GeC (wurtzite): setting the minimum direct gap by varying the biaxial strain in the (0001) plane

For GeC (wurtzite), the biaxial strain in the (0001) plane is sought at which the minimum direct gap comes to 2.89 eV (within 0.05 eV). Calculations with PBEsol+D3(BJ) in PySCF were used for this. Geometries were taken from a previous relaxation with PBEsol. The available settings are limited to -1, 0, +1 and +2 %.

The initial run was done at 0 % and yields 3.18 eV. Because the value lies above the target and the direction is unknown after one run, a run at +1 % followed. It gives 2.87 eV. With 2.87 eV at +1 %, the target of 2.89 eV is met. In total, two runs were needed. Interpolating between the runs, a value of exactly 2.89 eV is estimated at about +0.94 %.